For GaSe (P6_3mc) we are looking for the number of layers that gives a minimum direct gap of 3.36 eV, with a tolerance of 0.07 eV. The calculations use GLLB-SC in GPAW 26.7.0. These calculations use structures that were relaxed with a different method, PBE+D3(BJ). The list of possible settings is short: 1, 2, 3 and 4 layers. Nothing outside that list can be run.

At 2 layers, our first calculation comes out at 2.49 eV. The value is below the target, and one point doesn't show us the direction. A second run at 3 layers gives 2.13 eV. Since the last step went the wrong way, we try 1 layer on the opposite side and get 3.38 eV. Close enough, so no further runs are needed.

Here are all the runs described above, in the order they were made.

| layers | minimum direct gap (eV) |
|---|---|
| 2 | 2.49 |
| 3 | 2.13 |
| 1 | 3.38 |